**Search over strain along [0001] under uniaxial stress for a wanted volume per atom of AlGa2InAs4 (R3m)**

Which strain along [0001] under uniaxial stress gives AlGa2InAs4 (R3m) a volume per atom of 23.43 Å³ within 0.02 Å³? Runs with GFN1-xTB in tblite 0.8.0 answer this. Of all settings, only -3, -2, -1 and 0 % can be used for runs.

At -1 %: 23.63 Å³.

The value so far is too high. Since stretching a crystal usually gives it more volume, the next setting is -3 %, which gives 23.42 Å³.

The search is complete after two runs, as this result lies within tolerance.